# Finding a wanted shear modulus among crystals that contain boron

We search 8 crystals that contain boron for a shear modulus of 386 GPa within 4 GPa, computing one candidate at a time with vdW-DF-C09 in SIESTA.

We start from known values. The next table gives the volume per atom of each candidate from earlier work.

```
candidate      volume per atom (Å³)
BN (wurtzite)                   6.0
GaBP2 (R3m)                    16.0
InBSbP (R3m)                   22.1
BP (wurtzite)                  11.9
BN (P6_3/mmc)                   8.6
GaBP2 (P3m1)                   16.0
BN (P-6m2)                      8.4
B2PN (P-6m2)                   11.8
```

Among crystals that contain boron, those with a larger volume per atom mostly have a lower shear modulus in earlier results, and this guides our choice.

You start with InBSbP, which gives 44 GPa.

That is too low, so the next candidate has a smaller volume per atom: BN (wurtzite), with 6.0 Å³. It gives 383 GPa.

The value is close enough to 386 GPa, so this crystal is the answer.